There are 9 crystals of space group Ibam that contain sulfur to choose from. We look for one with a minimum direct gap of 2.15 eV, within 0.05 eV. The minimum direct gap is calculated with PBE in VASP, one candidate at a time. Earlier calculations give the mean nearest-neighbour distance of every candidate. These values are listed below.

| candidate | mean nearest-neighbour distance (Å) |
|---|---|
| Na2CdAu4S4 | 2.4770 |
| K2CdAu4S4 | 2.5369 |
| KAuS5 | 2.3039 |
| Sr2SI2 | 3.0427 |
| Cs2CdAu4S4 | 2.5957 |
| Sr2SCl2 | 2.8841 |
| Na2ZnS2 | 2.5445 |
| Ba2SI2 | 3.2098 |
| Sr2SBr2 | 2.9458 |

The choice is guided by earlier results for crystals of space group Ibam that contain sulfur. In those, the mean nearest-neighbour distance and the minimum direct gap mostly increase together. A larger mean nearest-neighbour distance therefore points to a larger minimum direct gap.

The first calculation is for Na2ZnS2. It gives 2.37 eV. Too high. We move to a smaller mean nearest-neighbour distance and choose K2CdAu4S4 (2.5369 Å). The result is 2.12 eV. The tolerance is met. We have found the crystal we were looking for.